At which thickness of a film with (10-10) faces does the surface energy of MgS (wurtzite) equal 0.423 J/m², within 0.006 J/m²? MACE-MPA-0 calculations in MACE are used to answer this. Runs are available at 3.5, 7, 10.5 and 13.9 Å and at no intermediate or further settings.

The run at 7 Å is the first and gives 0.502 J/m². The result is too high. A second run at 13.9 Å is needed to see the direction of the change and gives 0.537 J/m². Going the other way, to 3.5 Å, gives 0.425 J/m², because the previous step moved away from the target. This is within the tolerance, so the search ends after three runs.

The runs described above are listed in the following table in order of execution.

```
thickness (Å)  surface energy (J/m²)
7                              0.502
13.9                           0.537
3.5                            0.425
```